**Finding the share of In replaced by Al that gives Mg5In2 (C2/m) a set lattice parameter a**

The task was to find the share of In replaced by Al that brought the lattice parameter a of Mg5In2 (C2/m) to 15.430 Å, within 0.020 Å. Calculations were done with PET-MAD-S 1.6 in UPET. The available runs covered 25, 50, 75 and 100 % and no other settings.

A first run at 50 % gave 15.627 Å. Too high, with no direction known from one run: the next run was at 100 % and gave 15.424 Å. It was within the tolerance, so the search stopped there.